The band gap of crystals of three elements: a screening study

Among 10 crystals of three elements, a crystal with a band gap of 0.80 eV, within 0.20 eV, is sought. Each candidate is calculated in turn with PBEsol using GPAW. All structures were relaxed with r2SCAN before these calculations. The table below gives the known mean atomic mass of each candidate.

```
candidate              mean atomic mass (u)
Pb3Te2S (I4/mmm)                     151.48
CdGeAs2 (I-42d)                       83.72
HfWO5 (Pm)                            63.19
YAgO2 (R-3m)                          57.19
Hf5SiN8 (F-43m)                       73.76
HfSiO4 (F-43m)                        45.10
Cd3Se2S (C2/m)                        87.87
ZrRhAs (half-Heusler)                 89.69
ZnBe2F6 (C222)                        21.93
Al3InN4 (Pm)                          31.47
```

As a guide, earlier data on crystals of three elements show that the band gap is mostly smaller for those whose mean atomic mass is higher. The search starts with HfSiO4, which gives 4.91 eV. The value lies above the target, so Cd3Se2S, whose mean atomic mass is higher at 87.87 u, is calculated next. It gives 0.00 eV. Linear estimation from the last two results places the target near a mean atomic mass of 80.90 u. The closest remaining candidate is CdGeAs2, at 83.72 u, which gives 0.00 eV. With the result too low, the search turns to a lower mean atomic mass. Hf5SiN8, with 73.76 u, gives 0.87 eV. The result agrees with the target of 0.80 eV within the tolerance. The search ends with this crystal.